For Y2Sc5GaN8 (P4/mmm), which biaxial strain in the (001) plane gives an in-plane stress of 6.4 GPa? Within 0.7 GPa is close enough. Calculations with SevenNet-l3i5 in SevenNet 0.13.0 will tell. Only a fixed set of settings is allowed: -2, -1, +1 and +2 %.

At -2 %, the starting point, the value is -8.3 GPa. The current value is too low. It is known that more stretching needs more tensile stress. This points towards +1 %, which gives 3.3 GPa. From the last two runs, a linear estimate gives roughly +1.8 %. The closest setting we can use is +2 %. There the value is 6.3 GPa. The result falls within the tolerance. No further runs are needed.

All of these runs are collected in the following table. They appear in the order they were carried out.

| strain (%) | in-plane stress (GPa) |
|---|---|
| -2 | -8.3 |
| 1 | 3.3 |
| 2 | 6.3 |